This section identifies which of 11 crystals of space group P6_3mc has a band gap of 1.97 eV, within 0.06 eV. We calculated candidates one by one with rVV10 in the unnamed code. We list below the volume per atom of each candidate. The values come from earlier calculations.

```
candidate  volume per atom (Å³)
BiTeI                      39.2
BiTeCl                     33.6
BiTeF                      27.8
BiTeBr                     35.8
CdI2                       36.5
PbI2                       42.8
PbBr2                      35.5
ZnPbSe2                    28.3
NbSiC2                     12.7
PbO                        21.8
ZnPbTe2                    34.3
```

Earlier results for crystals of space group P6_3mc show that those with a larger volume per atom mostly have a larger band gap. We used this to guide the choice. NbSiC2 was calculated first. It gives 0.00 eV. To raise the result, we chose CdI2, whose volume per atom is larger (36.5 Å³). This gives 1.95 eV. The result lies within the tolerance. This crystal is the one sought for a target of 1.97 eV, found after two runs.